From 10 crystals of space group C2/m, a crystal with a longitudinal speed of sound of 8.659 km/s, within 0.200 km/s, was sought. Each candidate was calculated individually with PET-OMAD-S+D3(BJ) in UPET 0.3.1. Previously calculated values of the volume per atom for the candidates are summarised below.

| candidate | volume per atom (Å³) |
|---|---|
| ScGa2In3N6 | 11.075 |
| Sc4AlInN6 | 10.666 |
| Cd3Bi2S2Cl8 | 24.557 |
| Sc5AlN6 | 10.430 |
| Mg3Bi2S2Cl8 | 23.002 |
| Sc3Ga2N5 | 10.265 |
| Sc2GaIn3N6 | 11.337 |
| Sc2AlInN4 | 10.556 |
| Sb4Te3Se3 | 27.223 |
| YSc2InN4 | 11.975 |

Among crystals of space group C2/m, earlier results showed that the longitudinal speed of sound was mostly lower where the volume per atom was larger, and candidates were chosen accordingly.

For Mg3Bi2S2Cl8, the first crystal calculated, the result was 3.696 km/s. The result was too low, so a crystal with a smaller volume per atom was chosen next: Sc3Ga2N5, with a volume per atom of 10.265 Å³. It gave 8.532 km/s. This crystal was therefore the one sought, and the search ended.